At which biaxial strain in the (0001) plane would the in-plane stress of Li2TaOsO6 (R3) come to -2.875 GPa, within 0.500 GPa? This was determined by PBE calculations in VASP 6.6.1. Calculations could be carried out only at -2.4, -1.2, +1.2 and +2.4 %.

The first run, at -2.4 %, gave -5.652 GPa. The run left the value too low. As more stretching needs more tensile stress, the setting was moved to +1.2 %, and the result was 2.583 GPa. A straight line through the last two runs reached the target at about -1.2 %. The nearest setting available was -1.2 %, which gave -2.727 GPa. The result lay close enough to the target of -2.875 GPa, so the search stopped here.